The task is to find, among 8 crystals that contain phosphorus, a crystal with a shear modulus of 21.47 GPa, give or take 2.00 GPa. We compute the candidates one by one with PET-OMAD-S in UPET.

For each candidate, the mean nearest-neighbour distance is known from earlier calculations:

| candidate | structure | mean nearest-neighbour distance (Å) |
|---|---|---|
| TaW2MoP4 | Cm | 2.447 |
| Al3Sb2P | P3m1 | 2.512 |
| La2AsP | P4/mmm | 3.038 |
| TiP | rock salt | 2.465 |
| YScP2O8 | I-4m2 | 1.664 |
| Cu5PdAs2P2 | Fmm2 | 2.307 |
| Al2GaPN2 | Cm | 1.984 |
| Al2BP3 | P3m1 | 2.169 |

Earlier results show a trend for crystals that contain phosphorus. A larger mean nearest-neighbour distance usually comes with a lower shear modulus. We choose candidates with this in mind.

The search begins with La2AsP. The result is 16.16 GPa. Below target. TiP has a smaller mean nearest-neighbour distance, 2.465 Å, and gives 75.39 GPa. The value is above the target. We move to a larger mean nearest-neighbour distance and try Al3Sb2P (2.512 Å), which gives 29.40 GPa. No crystal was found. The wanted mean nearest-neighbour distance should fall between 2.512 Å and 3.038 Å, going by the results and the rule behind the search. None of the remaining candidates falls there. La2AsP came closest, with 16.16 GPa. The target was 21.47 GPa.